### Finding the pressure that gives LaB6 (Pm-3m) the right change in volume per atom

The question is which pressure gives LaB6 (Pm-3m) a change in volume per atom of −3.766 %, within a tolerance of 0.200 %. Each step is a calculation with PBEsol, carried out in GPAW 26.7.0. Because runs can only be performed at 2.5, 5, 7.5 and 10 GPa, the question comes down to choosing among these settings.

A first calculation at 10 GPa yields −4.903 %.

Since the opening run was already at an extreme setting and fell short, the search could only move in one direction from there. It turned next to 7.5 GPa, which yields −3.779 %. At 7.5 GPa, with −3.779 %, the target is reached after two runs.